Which of the crystals of space group P2_1/m has the wanted band gap

Find which of 9 crystals of space group P2_1/m has a band gap within 0.100 eV of 0.839 eV. Each candidate is calculated in turn, using r2SCAN in VASP 6.6.1. The crystal structures had previously been relaxed with rev-vdW-DF2. The candidates are listed below with their mean atomic mass, which is known beforehand.

```
candidate,mean atomic mass (u)
GeSnSeS,76
PtSnSe4,105
ReWTe4,147
Pb3SO6,75
SrSnO2,60
ReWSe4,114
ReWS4,83
SnPbO2,89
PbSeO3,67
```

In earlier results for crystals of space group P2_1/m, the mean atomic mass and band gap mostly move in opposite directions, a higher mean atomic mass going with a smaller band gap. This shapes the choice.

The calculation for ReWTe4, taken first, gives 0.000 eV. Too low. We therefore take ReWSe4, whose mean atomic mass is lower (114 u), and obtain 0.000 eV. Since the value falls short of the target, we choose a lower mean atomic mass: SnPbO2 (89 u), which gives 0.788 eV. We have found the crystal matching 0.839 eV, after three runs.